Target: an in-plane stress of -2.8 GPa for Sr3Mo2O7 (I4/mmm), within 0.6 GPa. Parameter: biaxial strain in the (001) plane. Method: PBE in VASP 6.6.1. Calculations are available only at the following settings: -2, -1, +1 and +2 %.

The search starts at +2 %, with a result of 5.2 GPa. The current result is too high. Since more stretching needs more tensile stress, the next run uses +1 %, on the side this indicates. It gives 2.7 GPa. A straight line through the last two points meets the target at about -1.2 %, so the next run is at -1 %, the nearest available setting. It gives -3.0 GPa. The result is within the tolerance, so no further runs are needed. Total: three runs.